Calculations with PBE in VASP 6.6.1 are used to find the share of Y replaced by Al at which the lattice parameter a of Y3Sc4N7 (C2/m) comes to 10.9890 Å, within 0.0400 Å. The choice of setting is confined to 0, 33.3, 66.7 and 100 %, as runs cannot be performed anywhere else.

A first run was made at 33.3 %, giving 10.7591 Å. A second run at 0 % was needed, because the value was too low and one run alone gives no direction. It yielded 11.0115 Å. The result lies within the tolerance of the target, and no further runs are made. In total, two runs were required.